Target: a mean nearest-neighbour distance of 2.6893 Å for MgSe (rock salt), within 0.0009 Å. Setting varied: strain along [001] under uniaxial stress. Method: LDA in the unnamed code. Values are available at 0, +1.2, +2.4 and +3.6 %. Other settings have no entries.

Run 1 is at +3.6 %. The result is 2.6770 Å.

The first run used a setting at one end of the range. Its result was too low. Only settings on one side are left. The next run uses +1.2 % and gives 2.6892 Å. This matches the target of 2.6893 Å within the tolerance. The search stops after two runs.